Search over biaxial strain in the (111) plane for a given mean nearest-neighbour distance in BAs (zinc blende)

The aim is to find the biaxial strain in the (111) plane at which the mean nearest-neighbour distance of BAs (zinc blende) comes to 2.050 Å, within 0.002 Å, using PBE calculations in CP2K. Calculations can be carried out only at the following settings: -2.4, -1.2, 0, +1.2 and +2.4 %.

The search starts at 0 %, which gives 2.088 Å. Physically, stretching a crystal usually moves its atoms apart. The value so far being too high, the next run uses -1.2 % and produces 2.069 Å. Next, a linear estimate through the last two runs gives about -2.4 %, so the run is made at -2.4 %, the nearest available. It gives 2.050 Å. That result lies within the tolerance, so the search stops here after three runs.